Target band gap of Sc2SeS2 (I-4m2): scan in pressure

Calculations with the unnamed plane-wave code at the PBE0 level are used to find the pressure at which Sc2SeS2 (I-4m2) has a band gap of 1.963 eV ± 0.009 eV. Structure relaxation was carried out with LDA prior to the calculations reported here. The permitted settings are 0, 1.5, 3 and 6 GPa. No other values can be requested.

Run 1: 1.5 GPa, result 1.922 eV.

Below target, direction unknown. Next run at 3 GPa: 1.877 eV.

A linear estimate based on the last two runs gives 0.1 GPa. The closest available setting is 0 GPa. It yields 1.967 eV.

This is within the tolerance, and the search ends.